Among 16 crystals of space group Cm, one is sought whose effective electron mass equals 0.29 mₑ within 0.04 mₑ. Each candidate is calculated in turn with PBEsol in Quantum ESPRESSO. For each candidate, the minimum direct gap has already been calculated. These values are given in the table that follows.

```json
[
  {"candidate": "Sc3AlBN5", "minimum direct gap (eV)": 1.124},
  {"candidate": "KPH2SO3", "minimum direct gap (eV)": 4.686},
  {"candidate": "Zn6Te5Se", "minimum direct gap (eV)": 1.049},
  {"candidate": "Mg4TeSe2S", "minimum direct gap (eV)": 1.927},
  {"candidate": "ZrHf2TiO8", "minimum direct gap (eV)": 3.146},
  {"candidate": "Ga4As3F3", "minimum direct gap (eV)": 0.760},
  {"candidate": "GaAl3N4", "minimum direct gap (eV)": 3.454},
  {"candidate": "MgZn2Be2O5", "minimum direct gap (eV)": 2.319},
  {"candidate": "Y2SiGeO7", "minimum direct gap (eV)": 4.483},
  {"candidate": "MgCd2Te2Se", "minimum direct gap (eV)": 0.969},
  {"candidate": "AlGa2SbP2", "minimum direct gap (eV)": 0.809},
  {"candidate": "Zn2PbTe2Se", "minimum direct gap (eV)": 0.838},
  {"candidate": "HfSi3Ge2N8", "minimum direct gap (eV)": 1.532},
  {"candidate": "YScB4N6", "minimum direct gap (eV)": 2.149},
  {"candidate": "Y2Sc2GaN5", "minimum direct gap (eV)": 1.091},
  {"candidate": "Al3Ga3InSb7", "minimum direct gap (eV)": 0.437}
]
```

Among crystals of space group Cm, a larger minimum direct gap has mostly gone with a larger effective electron mass in earlier results, and the search makes use of this.

The first calculation is made for HfSi3Ge2N8 and yields 0.38 mₑ.

This is too high, so the next candidate should have a smaller minimum direct gap: Y2Sc2GaN5, with 1.091 eV. It gives 0.31 mₑ.

Since this result is within the tolerance of the target value, the search among the candidates is complete.